### Finding the biaxial strain in the (100) plane that gives Zr2CrSi6 (C222) a chosen volume per atom

We seek the biaxial strain in the (100) plane at which Zr2CrSi6 (C222) has a volume per atom of 14.874 Å³, within 0.040 Å³. The calculations use PBE in VASP 6.6.1. The available settings are -3.6, -2.4, -1.2 and 0 %. No others can be used.

The search begins at 0 %. This gives 15.158 Å³. The value so far is too high. We know that stretching a crystal usually gives it more volume. The next setting is therefore -2.4 %. It gives 14.623 Å³.

A straight line through the last two runs reaches the target at about -1.3 %. The nearest available setting is -1.2 %. It gives 14.892 Å³. This matches the target of 14.874 Å³ within the tolerance. The search ends after three runs.

Each run described above appears once in the next table. The rows follow the order of the calculations.

```
strain (%)  volume per atom (Å³)
0                         15.158
-2.4                      14.623
-1.2                      14.892
```